The candidates are 10 films that contain zinc. The goal is an ionisation energy of 6.097 eV, within 0.060 eV. We calculate the ionisation energy of one candidate after another, with PBEsol in VASP. Each candidate has a known mean nearest-neighbour distance from earlier calculations. See the table.

| candidate | crystal structure | film | mean nearest-neighbour distance (Å) |
|---|---|---|---|
| Zn3SeS2(11-20) | R3m | 3.9 Å | 2.26 |
| ZnGaPS(11-20) | R3m | 5.7 Å | 2.30 |
| Zn2Te3O8(001) | C2/c | 5.8 Å | 1.88 |
| Mg2ZnHg2Te5(010) | Cm | 9.0 Å | 2.70 |
| ScZnAlO4(11-20) | R3m | 6.4 Å | 1.88 |
| Zn5SeS4(11-20) | R3m | 7.7 Å | 2.28 |
| SrZnAsF(100) | P4/nmm | 8.1 Å | 2.42 |
| LiZn2CuP2(110) | – | 8 Å, Cu at the surface | 2.38 |
| ZnCdTeS(110) | – | 9 Å, S at the surface | 2.45 |
| ZnP2(001) | P4_32_12 | 9.2 Å | 2.22 |

For films that contain zinc, those with a larger mean nearest-neighbour distance mostly have a lower ionisation energy. This guides the choice.

Start with ZnCdTeS(110). The result is 5.517 eV. The value is too low. A smaller mean nearest-neighbour distance should help, so we try Zn5SeS4(11-20) (2.28 Å). It gives 6.017 eV. A linear estimate from the last two results gives a mean nearest-neighbour distance of about 2.25 Å. The closest remaining candidate is Zn3SeS2(11-20) (2.26 Å). Its result is 6.126 eV. This is the crystal we were looking for.